Screening point defects in crystals that contain selenium for a chosen change in volume per atom

Which of 16 point defects in crystals that contain selenium has a change in volume per atom of 0.9 %, within 0.1 %? To answer this, we calculate the change in volume per atom of one candidate after another with PBE+D3(BJ) in VASP. We begin from the values of distance to the site's neighbours found in earlier calculations, which are given for each candidate in the table.

```
candidate,crystal structure,defect,mean distance to neighbours (Å)
Hf4TeSe6S,Pm,"Br-doped, cell of 24 atoms",2.78
TaWMo2Se8,P3m1,"Sb-doped, cell of 36 atoms",2.92
MgAl2Se2S2,R-3m,"12.5% I, −2.4% biaxial strain in the (0001) plane",2.81
InSbTe2Se,R3m,25% Bi,2.98
Sn4Se5S3,Cm,25% Bi,2.84
WSnSeS3,P3m1,"P-doped, cell of 24 atoms",2.45
GaInSe2,R3m,"Si-doped, cell of 28 atoms",2.44
Se,P3_221,"S-doped, cell of 27 atoms",2.28
WMo3Se8,Pmm2,"Fe-doped, cell of 24 atoms",2.46
W3MoTe2Se6,P3m1,"Sb-doped, cell of 48 atoms",2.77
TiSn2SeS5,P3m1,"As-doped, cell of 36 atoms",2.71
NbWSe3S,P3m1,16.7% Bi,3.01
GaIn3TeSe3,P3m1,16.7% Ge,2.69
SbSeI,Pnma,25% Te,2.95
ZrTiSe4,P2/m,"6.25% Bi, −1.5% biaxial strain in the (100) plane",3.00
ZrHfTeSeS2,Pm,"Cl-doped, cell of 24 atoms",2.68
```

Among point defects in crystals that contain selenium, a larger distance to the site's neighbours has mostly gone together with a larger change in volume per atom in earlier results. We use this tendency to choose among the candidates.

We begin with Si-doped GaInSe2, for which the calculation gives −0.3 %. Since the value is too low, the next candidate should have a larger distance to the site's neighbours. We choose Cl-doped ZrHfTeSeS2 (2.68 Å), which gives 0.0 %. The result falls short of the target. We therefore turn to MgAl2Se2S2 with 12.5% I, whose distance to the site's neighbours is larger at 2.81 Å, and obtain 0.9 %. This meets the requirement, and the search is complete after three runs.